Which of the 9 crystals of space group I4_1/amd has a bulk modulus of 57.1 GPa, give or take 6.0 GPa? I checked one candidate at a time with r2SCAN calculations in VASP 6.6.1.

For each candidate, the formation energy is known from previous calculations:

| candidate | formation energy (eV/atom) |
|---|---|
| SrSi2 | −0.41 |
| ThSiO4 | −3.68 |
| ZrSiS4 | −1.19 |
| IrO2 | −0.63 |
| BiO2 | −1.01 |
| ZrSiSe4 | −0.89 |
| TiO2 | −3.37 |
| ThGeO4 | −3.06 |
| ZrSiO4 | −3.47 |

For crystals of space group I4_1/amd, previous results suggest that the formation energy and the bulk modulus mostly move in opposite directions. Candidates with a higher formation energy should therefore have a lower bulk modulus, and I chose on that basis. BiO2 came first and gave 114.0 GPa. To bring the value down, I chose SrSi2, with a higher formation energy of −0.41 eV/atom, and it gave 57.7 GPa. Since this is within the tolerance, this crystal is the answer, found after two runs.